Using the unnamed code with r2SCAN, we determined which strain along [1-100] under uniaxial stress brings the density of SiC (R3m) to 3.240 g/cm³, allowing a deviation of 0.007 g/cm³. Runs are available at -3, -1.5, 0, +1.5 and +3 % and at no other settings.

We began at 0 %, which yields 3.222 g/cm³.

The current value is too low. As stretching a crystal usually lowers its density, the appropriate next setting is −1.5 %, and this yields 3.257 g/cm³. The search ends without a setting inside the tolerance. The results for −1.5 % and 0 %, which are neighbours in the list of available settings, bracket the target of 3.240 g/cm³. The nearer result is that for −1.5 %, namely 3.257 g/cm³, and a straight line between the two would meet the target at about −0.8 %.